A volume per atom target and a screen of crystals that contain rubidium

Which of these 8 crystals that contain rubidium has a volume per atom of 30.3 Å³, give or take 0.7 Å³? One candidate at a time, r2SCAN calculations in the unnamed plane-wave code answer that. The table lists the known mean atomic mass for each candidate.

```
candidate  structure  mean atomic mass (u)
RbNbO3           R3m                    45
Rb2KF3          C2/c                    45
RbKNb2O6         R3m                    41
RbYSeO          Pmm2                    67
Rb2MnS2         Ibam                    58
RbMg2AsSe      I-4m2                    58
RbSeCF3       P2_1/c                    39
RbK2Nb3O9       P3m1                    39
```

Among crystals that contain rubidium, a higher mean atomic mass mostly goes with a larger volume per atom, at least in earlier results. That is a useful guide here.

A first run on RbNbO3 yields 13.7 Å³. To bring the value up, RbYSeO is next, as its mean atomic mass is higher (67 u). The result is 30.3 Å³. This crystal matches 30.3 Å³ within tolerance, which ends the search.